TaB2 (P6/mmm): adjusting strain along [11-20] under uniaxial stress to reach a required Fermi velocity

Problem: determine the strain along [11-20] under uniaxial stress that gives TaB2 (P6/mmm) a Fermi velocity of 8.756 ×10⁵ m/s ± 0.010 ×10⁵ m/s. Method: MS2, as run in VASP 6.6.1. The setting can take only the values 0, +1.2, +2.4 and +3.6 %, and each run uses one of these.

The search starts at 0 %. The result there is 9.062 ×10⁵ m/s.
An extreme setting was used first, and the value it produced is above the target. Because no setting lies further out, the search proceeds inward to +2.4 %, which gives 8.841 ×10⁵ m/s.
From a linear estimate based on the last two runs, the target should be reached at roughly +3.3 %. The nearest available setting is +3.6 %, so the next run is made there. It gives 8.762 ×10⁵ m/s.
This agrees with the target of 8.756 ×10⁵ m/s to within the tolerance, which ends the search after three runs.

All runs described above are collected in the following table in the order of execution.

| strain (%) | mean Fermi velocity (×10⁵ m/s) |
|---|---|
| 0 | 9.062 |
| 2.4 | 8.841 |
| 3.6 | 8.762 |